Which of 13 crystals of three elements has a minimum direct gap of 2.183 eV, within 0.080 eV? The minimum direct gap is calculated for one candidate at a time with PW91 in GPAW 26.7.0. The calculations start from structures that had already been relaxed with r2SCAN. Below, each candidate is listed with its mean atomic mass, which is known beforehand.

```
candidate         mean atomic mass (u)
CdHgS2 (Pmn2_1)                   94.3
Ge2SnO6 (C2)                      40.0
HfSiC2 (P3m1)                     57.6
MgGeAs2 (Pna2_1)                  61.7
In3AsP2 (Imm2)                    80.2
ZnCd3Te4 (Cm)                    114.1
AlIn3N4 (Cm)                      53.4
NbAlO4 (P-4m2)                    30.6
Zn2SeS (P3m1)                     60.4
ZrSiC2 (P3m1)                     35.8
Ag3AsSe3 (R3c)                    90.8
Pb2TeO5 (C2/m)                    77.7
CdSnO2 (P2_1/m)                   65.8
```

Earlier results for crystals of three elements show that those with a higher mean atomic mass mostly have a smaller minimum direct gap. This guides the choice of the next candidate.

The calculation for HfSiC2, the first candidate, gives 1.373 eV. That is too low, so a crystal with a lower mean atomic mass comes next: NbAlO4, whose mean atomic mass is 30.6 u. It gives 2.230 eV. This crystal is the one that was looked for, so the search ends after two runs.